For GeSe (single layer), the biaxial strain in its plane giving an ionisation energy of 4.781 eV (within 0.020 eV) is determined by PBEsol calculations in VASP 6.6.1. The available settings are limited to 0, +0.75, +1.5 and +3 %.

Starting at +0.75 %, the result is 4.432 eV.

Since the value is too low and one point gives no direction, 0 % is tried next, giving 4.311 eV.

A linear estimate from the last two runs gives about +2.91 %. The closest setting available is +3 %, which yields 4.775 eV.

This is within tolerance of the target, 4.781 eV, and the search ends after three runs.